## Screening crystals of space group R-3m for a target minimum direct gap

Candidates: 12 crystals of space group R-3m. Target minimum direct gap 1.56 eV ± 0.20 eV. One calculation per candidate, r2SCAN+D4, the unnamed code. From earlier calculations, volume per atom is already available for each candidate:

\begin{tabular}{lr}
\hline
candidate & volume per atom (Å³) \\
\hline
Bi2Te2Se & 33.3 \\
CsTe2O6 & 15.7 \\
GaP & 20.1 \\
NaAlO2 & 9.3 \\
Sb2Se3 & 27.3 \\
Zn2GaIn3O8 & 12.0 \\
Sb2Te3 & 33.1 \\
InAlN2 & 10.3 \\
Mg2GaIn3O8 & 12.1 \\
AlCuO2 & 9.1 \\
LiAlO2 & 7.9 \\
Bi2Se3 & 29.3 \\
\hline
\end{tabular}

Guide for the search: in earlier results for crystals of space group R-3m, minimum direct gap mostly falls as volume per atom rises, a larger volume per atom going with a smaller minimum direct gap.

1. Run 1, NaAlO2: minimum direct gap 6.00 eV.
2. Above target, so larger volume per atom next: Sb2Se3, volume per atom 27.3 Å³, gives 0.22 eV.
3. Estimate by straight line: volume per atom ≈ 23.1 Å³. Next GaP (20.1 Å³): 1.62 eV.

This is the crystal sought. Search closed.